Which biaxial strain in the (0001) plane gives AlGaBi2 (P3m1) the density we want?

At which biaxial strain in the (0001) plane does the density of AlGaBi2 (P3m1) reach 6.512 g/cm³, within 0.010 g/cm³? I answer this with PBEsol calculations in VASP. For this exercise, runs are possible at 0, +1, +2 and +3 % only.

I start at 0 % and get 6.713 g/cm³.

The value so far is too high. Since stretching a crystal usually lowers its density, I know which side to search on, and I try +2 % next. It gives 6.516 g/cm³.

This meets the target of 6.512 g/cm³ within the tolerance, and the search stops.